## Setting the band gap of AlGa2InSe4 (P3m1) by varying the biaxial strain in the (0001) plane

We determine the biaxial strain in the (0001) plane at which AlGa2InSe4 (P3m1) has a band gap of 1.256 eV. The tolerance is 0.020 eV. Calculations use r2SCAN+D4 as implemented in VASP. The crystal structures were relaxed beforehand with PBE+D3(BJ). Calculations are available only at -2, -1, 0, +1 and +2 %.

The first run, at +2 %, gives 0.895 eV. At the edge of the available range, the first setting gives a value below the target. The search is thus restricted to one side. Setting 0 % is tried next and yields 1.125 eV.

A straight line through the last two runs reaches the target near -1.1 %. The nearest available setting is -1 %. It gives 1.192 eV. Fitting a straight line to the last two points gives roughly -2.0 %. The nearest setting we can use is -2 %. It returns 1.262 eV. This is within the tolerance, so no further run is needed.

The table below gives every run in chronological order.

```
strain (%)  band gap (eV)
2                   0.895
0                   1.125
-1                  1.192
-2                  1.262
```